# Which biaxial strain in the (001) plane brings Sr2HfTiO6 (Pmm2) to the wanted volume per atom?

We look for the biaxial strain in the (001) plane at which the volume per atom of Sr2HfTiO6 (Pmm2) reaches 12.724 Å³, within 0.030 Å³, and answer this with PBEsol calculations in VASP 6.6.1. We restrict the search to -3, -1.5, 0, +1.5 and +3 %, since the setup allows runs at these settings only.

We start at 0 % and get 12.911 Å³. The last run leaves the value too high. It is known that stretching a crystal usually gives it more volume. Accordingly, the next run takes -1.5 %, giving 12.716 Å³. The value is close enough to 12.724 Å³, so no further runs follow.